# Finding the right share of Ge replaced by Si for a chosen formation energy in Ge3N4 (P31c)

We set out to find which share of Ge replaced by Si gives Ge3N4 (P31c) a formation energy of -1.4365 eV/atom, within 0.0400 eV/atom, by calculating with LDA in VASP. Any answer has to come from a short list, since runs are available at 25, 66.7, 75 and 100 % and nowhere in between.

We begin at 66.7 %, which yields -1.1012 eV/atom. The result lies above the target. To learn which way to move, we need a second point, so the next run is at 100 %. It comes out at -1.4639 eV/atom. That is within the tolerance, so the search stops here.